One of 10 crystals that contain aluminium is wanted whose band gap is 3.73 eV within 0.10 eV. The band gap comes from AM05 runs in VASP, one crystal per run. Before the property calculations, each structure was relaxed with PBE. The table gives the known mean atomic mass of every candidate.

| candidate | structure | mean atomic mass (u) |
|---|---|---|
| YScAl2O6 | Imm2 | 28 |
| AlGa5N6 | P31m | 38 |
| AlIn2Cu3O6 | C2/m | 45 |
| Y4AlPd4Bi | P4/m | 102 |
| AlGa4Sb3AsP | Cm | 78 |
| Zr2Ti2Al3Ga | P2/m | 54 |
| LaAl2GaO6 | R3 | 36 |
| Al2Ga2InAs5 | Cm | 68 |
| Zr4Al3Ga | Pmmm | 64 |
| Al3As2P | P3m1 | 44 |

Earlier results for crystals that contain aluminium show that those with a higher mean atomic mass mostly have a smaller band gap. This guides the choice of candidates.

We start with Al2Ga2InAs5 and obtain 0.53 eV. Below the target. Next is YScAl2O6, whose mean atomic mass is lower at 28 u, with a result of 3.79 eV. The crystal fits the target 3.73 eV. The search is finished.